Calculations with PBE in CP2K are used to find out at which biaxial strain in the (001) plane the maximum zone-centre phonon frequency without LO shift of CaPd2As2 (I4/mmm) equals 223.0 cm⁻¹, within 0.6 cm⁻¹. Only the following settings are available for runs: 0, +1, +2 and +3 %.

A first calculation at 0 % yields 230.3 cm⁻¹. The result at the extreme setting exceeds the target, which leaves settings on a single side. Of these, +1 % is the next to run, and it returns 227.1 cm⁻¹.

A straight line through the last two runs reaches the target at about +2.3 %. The nearest available setting is +2 %, which gives 222.6 cm⁻¹. That is within the tolerance, and the search is complete.